**Search over strain along [111] under uniaxial stress for a chosen Fermi velocity of LiInAg2 (Heusler)**

I want the strain along [111] under uniaxial stress that brings the Fermi velocity of LiInAg2 (Heusler) to 12.017 ×10⁵ m/s, within 0.007 ×10⁵ m/s, and I find it through PBE calculations in ABINIT. The available settings are -1, 0, +1 and +2 %. I cannot run the calculation at any other value.

My first run is at 0 % and gives 12.149 ×10⁵ m/s. Too high so far. I need a second point to see the direction, and the run at +2 % gives 12.013 ×10⁵ m/s. The value is within the tolerance, which completes the search in two runs.